### Setting the band gap of WS2 (P6_3/mmc) by varying the number of layers

We ask at which number of layers the band gap of WS2 (P6_3/mmc) reaches 1.36 eV, within 0.03 eV. We answer this with r2SCAN+D3(BJ) calculations in VASP 6.6.1. Calculations are available only at 1, 2, 3 and 4 layers.

The first run, at 2 layers, gives 1.54 eV. The result lies above the target. A second run at 3 layers is needed to find the direction. It yields 1.37 eV. This agrees with the target within the tolerance, and the search ends.